**Reaching a target volume per atom for SeSI4 (Cmmm) by adjusting the pressure**

The target is a volume per atom of 37.419 Å³ for SeSI4 (Cmmm). A deviation of up to 0.200 Å³ is acceptable. We change the pressure and calculate with rev-vdW-DF2 in VASP. Keep in mind that only a few settings are available. They are 0, 0.5, 1 and 2 GPa.

We begin at 0 GPa. The first run gives 38.756 Å³. The current value is too high. Here the physics helps, since pressure lowers the volume per atom. The next setting is therefore 0.5 GPa. It gives 37.381 Å³. This is within the tolerance. So the search stops here.